Finding the strain along [100] under uniaxial stress at which FeNi (P4/mmm) reaches a given transverse strain

At what strain along [100] under uniaxial stress does the transverse strain of FeNi (P4/mmm) reach 0.3 %, to within 0.1 %? We answer this with calculations using MACE-MPA-0 in MACE. Only the settings -3, -1.5, +1.5 and +3 % are open to calculation, so the search proceeds over this list alone.

We begin at −3 % and obtain 0.7 %. At this stage the value is too high. It is known that a crystal that is stretched in one direction usually shrinks across it, and so the setting +1.5 % should bring the value closer to the target. The run gives −0.4 %. A straight line through the last two runs reaches the target at about −1.4 %. The nearest available setting is −1.5 %, and it gives 0.4 %. Since this is close enough to the target of 0.3 %, no further runs are needed.

The runs discussed so far are gathered here, listed in the order in which they were performed.

```
strain (%)	transverse strain (%)
-3	0.7
1.5	-0.4
-1.5	0.4
```